Dependence of the Fermi velocity of Co2NiCu (R3m) on the biaxial strain in the (10-10) plane

This section determines the biaxial strain in the (10-10) plane that brings the Fermi velocity of Co2NiCu (R3m) to 3.22 ×10⁵ m/s, to within 0.01 ×10⁵ m/s, using PBEsol as implemented in VASP 6.6.1. Calculations are available only at the settings 0, +0.8, +1.6 and +2.4 %.

A first calculation at 0 % gives a value of 3.26 ×10⁵ m/s. First run: extreme setting, value too high. Only the settings on one side remain, so +0.8 % comes next. Result: 3.24 ×10⁵ m/s.

A straight line through the last two runs reaches the target at about +1.60 %. The nearest available setting is +1.6 %, which gives 3.22 ×10⁵ m/s. Since this value is within the tolerance of the target value, no further runs are needed.